## Finding the biaxial strain in the (010) plane that gives VCrO4 (Cmcm) a chosen band gap

We want to find the biaxial strain in the (010) plane at which VCrO4 (Cmcm) has a band gap of 0.468 eV, give or take 0.008 eV. To get there we run PBEsol calculations in VASP. The settings we can run are 0, +0.8, +1.6 and +2.4 %, and those are the only ones available to us.

First we try 0 %. The result is 0.372 eV.

Since the first run sat at one end of the range and its value was already too low, there is only one direction left to go. So we move to +1.6 %, which gives 0.453 eV.

Closer, but not there yet. Going further, to +2.4 %, gives 0.492 eV.

We end up with +1.6 % and +2.4 %, two neighbouring settings whose results bracket 0.468 eV without either falling within the tolerance. The closer one is +1.6 %, at 0.453 eV. A straight line between them crosses the target at about +1.91 %.